We want to find the strain along [0001] under uniaxial stress at which HfTiB4 (P6/mmm) has a volume per atom of 9.126 Å³, give or take 0.010 Å³. To do so, we run calculations with PBEsol in VASP 6.6.1. The calculations can only be carried out at a fixed set of settings, namely 0, +1.2, +2.4 and +3.6 %.

Starting at 0 %, the calculation returns 9.061 Å³. It is known that stretching a crystal usually gives it more volume. Because the result obtained so far is too low, the next run uses +2.4 %, and it yields 9.205 Å³.

If the result changed in a straight line, the target would lie at about +1.1 %. The run at +1.2 %, the nearest available setting, gives 9.132 Å³. The value now falls within the accepted range around the target, so the search is complete after three runs.